## A prescribed minimum optical phonon frequency for BaMoO3 (cubic perovskite) and the biaxial strain in the (110) plane required to reach it

The aim is to find the biaxial strain in the (110) plane that brings the minimum optical phonon frequency of BaMoO3 (cubic perovskite) to 127.6 cm⁻¹, within 2.0 cm⁻¹. This is done by a sequence of calculations with PBEsol in VASP 6.6.1. The settings open to calculation are restricted to 0, +1, +2 and +3 %.

The search is begun at 0 %, where 138.9 cm⁻¹ is obtained. The first run was made at the outermost setting available, and the value it gave lies above the target. Only settings on one side therefore remain, and the next run is made at +2 %, which gives 118.2 cm⁻¹. A linear estimate from the last two runs places the target at about +1.1 %. The run is therefore made at +1 %, the nearest available setting, and yields 128.7 cm⁻¹. This value lies within the tolerance of the target, so the search is concluded after three runs.